Biaxial strain in the (0001) plane as a handle on the density of Ti4ZnSnN2 (P-6m2)

Here's the question: at which biaxial strain in the (0001) plane does the density of Ti4ZnSnN2 (P-6m2) reach 6.207 g/cm³, to within 0.008 g/cm³? We answer it with PET-OMAD-S calculations in UPET 0.3.1. Before guessing, remember that the setting can only be -1, -0.5, 0, +0.5 and +1 %, because those are the runs we are able to do.

Starting with 0 %, the result is 6.286 g/cm³. Here is the reasoning. The value is too high, and stretching a crystal usually lowers its density. Following that, we pick +1 % and get 6.208 g/cm³. So we are within the tolerance of the target and can stop here.